# The minimum direct gap of crystals that contain arsenic and the search for a wanted value

Among 9 crystals that contain arsenic, we look for one whose minimum direct gap comes to 3.4 eV within 0.1 eV, calculating the minimum direct gap with PBEsol in GPAW for one candidate after another. The geometries on which these values rest were obtained earlier by relaxation with PBE.

What is known in advance is the mean atomic mass of each candidate, set out below.

| candidate | structure | mean atomic mass (u) |
|---|---|---|
| Al3SbAs2 | Imm2 | 58.76 |
| Na4Au2SbAs | Amm2 | 85.32 |
| Ga4As3P | Amm2 | 66.83 |
| Al4SbAsP2 | Pmm2 | 45.82 |
| YAsO4 | I4_1/amd | 37.97 |
| GaBAs2 | R3m | 57.59 |
| CdSiAs2 | I-42d | 72.58 |
| Mg4Cu4AsP3 | P-43m | 43.27 |
| RbLaAl2As2 | Pm | 71.36 |

Earlier results for crystals that contain arsenic show that those with a higher mean atomic mass mostly have a smaller minimum direct gap. This guides the choice among the candidates.

For the first candidate, RbLaAl2As2, the minimum direct gap is found to be 0.2 eV.

The value is below the target, and the next candidate is therefore YAsO4, whose mean atomic mass of 37.97 u is lower. Its result is 3.6 eV.

A linear estimate through the last two points gives a mean atomic mass of about 39.93 u for the target. The remaining candidate closest to this is Mg4Cu4AsP3, with 43.27 u, and the calculation gives 0.4 eV.

The search ends after three runs without a crystal that meets the requirement. Both the values obtained and the guiding rule indicate that a mean atomic mass between 37.97 u and 43.27 u would be needed, yet no untried candidate has a mean atomic mass in that range. Of the crystals examined, YAsO4 came nearest, with 3.6 eV.